## Screening of crystals of space group P-62m for a target density

Among 10 crystals of space group P-62m, a crystal with a density of 10.5 g/cm³ within 0.3 g/cm³ is sought. The density is calculated for one candidate at a time, with PBEsol in the unnamed plane-wave code.

For every candidate, the mean atomic mass is available in advance, as listed here.

```
candidate  mean atomic mass (u)
NiMoP                     61.87
Ni2P                      49.45
SrGeO3                    41.65
Co2P                      49.61
ZrRuAs                    89.07
Pd2Ge                     95.16
Pt2Ge                    154.26
La2O3                     65.16
KS                        35.58
TiO                       31.93
```

Among crystals of space group P-62m, a higher mean atomic mass has mostly gone with a higher density in earlier results. The choice of candidate is guided by this. A value of 8.6 g/cm³ is calculated for the first candidate, NiMoP. A higher mean atomic mass is sought because the last value is too low. The candidate ZrRuAs (89.07 u) is taken and gives 9.2 g/cm³. A straight line through the last two results puts the target at a mean atomic mass of about 148.00 u. Of the remaining candidates, Pt2Ge comes nearest (154.26 u) and gives 16.8 g/cm³. A linear estimate from the last two results places the target at a mean atomic mass near 100.22 u. The closest remaining candidate is Pd2Ge, at 95.16 u, which yields 10.7 g/cm³. This result is close enough to 10.5 g/cm³, and the crystal is taken as the one sought. In total, four runs were made.